One candidate at a time, r2SCAN calculations in GPAW 26.7.0 give the electron affinity of 15 films with (10-10) faces, with the aim of reaching 4.456 eV within 0.100 eV. The crystal structures had been relaxed with PBEsol before these calculations.

Earlier calculations provide the band gap for every candidate, as listed in the table.

| candidate | crystal structure | film | band gap (eV) |
|---|---|---|---|
| Li2HfF6(10-10) | P-31m | 12.9 Å | 8.4 |
| ZnTe(10-10) | – | 7 Å, Te at the surface | 2.3 |
| AlP(10-10) | wurtzite | 16.7 Å | 2.2 |
| SiC(10-10) | P6_3mc | 10.7 Å, H-capped | 3.0 |
| CdSe(10-10) | – | 11 Å, Se at the surface | 1.6 |
| Sn(10-10) | P6_3/mmc | 4.0 Å, H-capped | 1.4 |
| GaN(10-10) | wurtzite | 5.5 Å | 2.4 |
| AlGaCu2O4(10-10) | P-3m1 | 12.6 Å | 1.2 |
| Zn2TeSe(10-10) | – | 7 Å, Se at the surface | 2.4 |
| Sr2MgH5I(10-10) | – | 9 Å, I at the surface | 2.6 |
| Cd3TeSe2(10-10) | – | 11 Å, Te at the surface | 1.1 |
| Li3N(10-10) | P6/mmm | 9.4 Å | 1.2 |
| ZnS(10-10) | wurtzite | 13.1 Å | 2.8 |
| BP(10-10) | wurtzite | 8.3 Å | 0.9 |
| AlN(10-10) | wurtzite | 16.2 Å | 3.3 |

Since earlier results for films with (10-10) faces show that those with a larger band gap mostly have a smaller electron affinity, the band gap of each candidate offered a guide to where its electron affinity would lie.

For the first candidate, Li2HfF6(10-10), the calculated electron affinity is 0.911 eV. The result lies below the target. The next candidate therefore has a smaller band gap: AlP(10-10), at 2.2 eV, which gives 3.809 eV. With the value too low, a candidate with a smaller band gap follows. Cd3TeSe2(10-10), whose band gap is 1.1 eV, gives 4.169 eV. This is below the target, and BP(10-10) is chosen next for its smaller band gap of 0.9 eV. It yields 4.416 eV. The crystal therefore meets the condition, and no further candidates need to be checked.